Goal of this workflow: a density of 8.65 g/cm³ (within 0.01 g/cm³) for AlGaNi6 (P4/mmm), reached by adjusting the pressure. Each run is a PBEsol calculation in GPAW 26.7.0. The set of settings that can be run is fixed to 0, 1.5, 3 and 4.5 GPa.

Our first setting is 3 GPa, which gives 8.59 g/cm³. Running 4.5 GPa next gives 8.65 g/cm³. This setting was chosen because the value was too low and pressure raises the density. This meets the target within the tolerance. The search took two runs in total.